Calculations with r2SCAN in VASP were used to find, among 11 crystals of space group P-3m1 that contain rhodium, one whose volume per atom is 12.0 Å³, within 0.1 Å³. One candidate was calculated at a time.

Below, each candidate is given with its mean atomic mass, which was known in advance.

| candidate | mean atomic mass (u) |
|---|---|
| TiNb3Al2Rh6 | 83.2 |
| CoRh | 80.9 |
| Rh3Si2 | 73.0 |
| AlGaRh2 | 75.6 |
| NiRh2Ge3 | 80.4 |
| PdRh5 | 103.5 |
| Al3Co2Rh | 50.3 |
| Al3NiRh2 | 57.6 |
| Ti3NiRh2 | 68.0 |
| Cu2Rh | 76.7 |
| Rh3Mo2 | 100.1 |

Earlier results for crystals of space group P-3m1 that contain rhodium show that those with a higher mean atomic mass mostly have a larger volume per atom, and this was used to guide the choice of candidates.

A value of 13.7 Å³ was obtained for NiRh2Ge3, the first candidate.

The result exceeded the target, and Al3Co2Rh, whose mean atomic mass was 50.3 u, was chosen for its lower mean atomic mass. It gave 12.0 Å³.

A value of 12.0 Å³ was obtained for Al3Co2Rh, which meets the target of 12.0 Å³. Two runs were needed in all.